For ZrHfTi2Te8 (P2/m), the mean nearest-neighbour distance should be 2.797 Å, within 0.001 Å. Which strain along [100] under uniaxial stress gives this? r2SCAN+D3(BJ) calculations in VASP 6.6.1 are used to find out. The choice of setting is limited to -2.25, -1.5, -0.75 and 0 %.

Start at −0.75 %. The result is 2.800 Å.

The value so far is too high. We know that stretching a crystal usually moves its atoms apart. So the next setting is −1.5 %. It gives 2.797 Å.

That is close enough. The search took two runs.